We sought the thickness of a film with (001) faces at which the density of states near the Fermi level of Ru (fcc) reaches 1.47 states/eV per atom, within 0.02 states/eV per atom, using LDA calculations in SIESTA. Structural relaxation had been carried out beforehand with PBEsol. Only the settings 5.6, 9.4, 13.2 and 16.9 Å are accessible in the present set of runs.

We started at 5.6 Å, which gives 1.69 states/eV per atom. 13.2 Å was tried next, because the first run, made at the end of the range of settings, gave a value that was too high and left candidates on one side only. It gave 1.33 states/eV per atom. The runs at 5.6 Å and 13.2 Å bracket the target. An intermediate run at 9.4 Å gives 1.47 states/eV per atom. This lies within the tolerance, and the search for 1.47 states/eV per atom ended after three runs.